At which biaxial strain in the (001) plane does the mean nearest-neighbour distance of Rb2Se (antifluorite) come to 3.4688 Å within 0.0010 Å? This was determined from a series of r2SCAN calculations performed with GPAW. Runs are available at -2.25, -1.5, -0.75 and 0 % and at no other settings.

The first run, at −2.25 %, gives 3.4487 Å. Given that stretching a crystal usually moves its atoms apart, and that the value found so far is too low, the search continues at −0.75 %. The result there is 3.4683 Å. This meets the target within the tolerance, and the search is therefore complete.